Among 12 crystals of space group Pmc2_1 that contain germanium, the one with a volume per atom of 13.69 Å³, within 0.20 Å³, is sought. The volume per atom is calculated with PBE in VASP for one candidate at a time.

For all candidates, the mean atomic mass is available in advance, as listed below.

```
candidate  mean atomic mass (u)
GaCo4Ge3                     65
GaNi4Ge3                     65
PtRuSiGe                     99
MgZnGe2O6                    33
FeNiGe2                      65
PdPtSiGe                    101
CoPtSiGe                     89
Co2SiGe                      55
NiPdGe2                      78
Ba2Mn3Ge                     85
TmFeGe                       99
PtIrGe2                     133
```

For crystals of space group Pmc2_1 that contain germanium, it is known from earlier results that a higher mean atomic mass is mostly accompanied by a larger volume per atom. This trend is used to select the next candidate. As the first candidate, NiPdGe2 is calculated, and its volume per atom comes out as 15.15 Å³. A lower mean atomic mass is sought in the next candidate because the last result lies above the target. This leads to GaNi4Ge3, with 65 u, which gives 13.65 Å³. The search ends here, since this crystal reaches the target of 13.69 Å³ within the tolerance after two runs.